We look among 8 crystals of space group R3 that contain oxygen for a bulk modulus of 122.73 GPa, within 3.00 GPa. The bulk modulus is computed for a single candidate at a time, using LDA in CP2K.

The formation energy of every candidate is already known from earlier calculations. Here they are.

```
candidate,formation energy (eV/atom)
Al3GaO6,-3.07
MgTi2GeO6,-2.83
Al3BiO6,-2.70
ScGaIn2O6,-2.38
CdBiO3,-1.09
Cd2BiSbO6,-1.30
TiCd2SnO6,-2.05
Mg2TiSiO6,-3.10
```

For crystals of space group R3 that contain oxygen, earlier results point one way. When the formation energy is higher, the bulk modulus is mostly lower. That helps decide which candidate to try.

The search begins with CdBiO3. The calculation gives 116.93 GPa. The result is below the target. We turn to a crystal with a lower formation energy: Cd2BiSbO6, at −1.30 eV/atom. Its result is 123.99 GPa. The result is within the tolerance of the target value. This crystal is the answer.